A basal-plane phonon-limited electron mobility at 300 K of 252.33 cm²/(V s), within 2.00 cm²/(V s), is targeted for SnO2 (rutile) by varying the pressure. All runs were made in Quantum ESPRESSO 7.5 with PBEsol. For the mobility, the bands were fitted to HSE06 in VASP, and the electron–phonon couplings come from a GGA in Quantum ESPRESSO. Runs can only be performed at the following settings: 0, 1.5, 3 and 6 GPa.

Starting at 0 GPa, the result is 296.31 cm²/(V s). 3 GPa was taken next, giving 275.20 cm²/(V s). This follows because the first run, made at an extreme setting, was too high, so only settings on one side were left. A straight line through the last two runs reaches the target at about 6.3 GPa. The nearest available setting is 6 GPa, which gives 253.36 cm²/(V s). The result is close enough to the target of 252.33 cm²/(V s), and three runs were needed in total.